Finding the share of W replaced by Mo that gives WO3 (P6/mmm) a chosen mean nearest-neighbour distance

Which share of W replaced by Mo gives WO3 (P6/mmm) a mean nearest-neighbour distance of 1.8971 Å, within 0.0007 Å? To find out, we calculate the mean nearest-neighbour distance with LDA+U in VASP at several settings. Only the settings 0, 33.3, 66.7 and 100 % are open to calculation, and no values in between can be tried.

Our first calculation is made at 66.7 %. It gives 1.8858 Å. This is too low, and a single run does not tell us which way to go. A second run at 0 % gives 1.8976 Å. This meets the tolerance, and no further runs are needed. For exactly 1.8971 Å, interpolation between the runs suggests a setting of about 2.8 %.